## Screening point defects in crystals that contain indium for a given maximum gap near the Fermi level

Aim: among 13 point defects in crystals that contain indium, find one with a maximum gap near the Fermi level of 1.070 eV (tolerance 0.050 eV). Each candidate is calculated in turn with PBE, using VASP. The candidates and their distances to the site's neighbours, known from earlier runs:

| candidate | crystal structure | defect | mean distance to neighbours (Å) |
|---|---|---|---|
| YScInN3 | Cmcm | O-doped, cell of 24 atoms | 2.4363 |
| AlGa4InN6 | P3m1 | P-doped, cell of 48 atoms | 2.2086 |
| Al4InAs2P3 | R3m | C-doped, cell of 30 atoms | 2.0332 |
| YSc2InN4 | I4/mmm | Ga-doped, cell of 32 atoms | 2.3400 |
| CuInS2 | I-42d | Sc-doped, cell of 32 atoms | 2.4779 |
| InGaZnO4 | R3m | Ti-doped, cell of 28 atoms | 1.9317 |
| YAlInN3 | P3m1 | O-doped, cell of 24 atoms | 2.3398 |
| ScAl2InO6 | R3 | Mo-doped, cell of 40 atoms | 2.1282 |
| AlGaIn2O6 | P-6m2 | N-doped, cell of 30 atoms | 1.9569 |
| Al2GaInO6 | R3 | 8.33% N | 1.9959 |
| Al5InP6 | Cm | Sn-doped, cell of 24 atoms | 2.6056 |
| Ga3InP4 | R3m | Se-doped, cell of 32 atoms | 2.5886 |
| Al3In3SbAs5 | Cm | 16.7% Zn | 2.5106 |

Guide for the search: among point defects in crystals that contain indium, the distance to the site's neighbours and the maximum gap near the Fermi level have mostly moved in opposite directions in earlier results, a larger distance to the site's neighbours going with a smaller maximum gap near the Fermi level. For Se-doped Ga3InP4, taken first, the calculated maximum gap near the Fermi level is 0.649 eV. That is below the target. Moved to a smaller distance to the site's neighbours with O-doped YScInN3, at 2.4363 Å. Result: 1.048 eV. Match found: this is the crystal that was looked for. Search closed.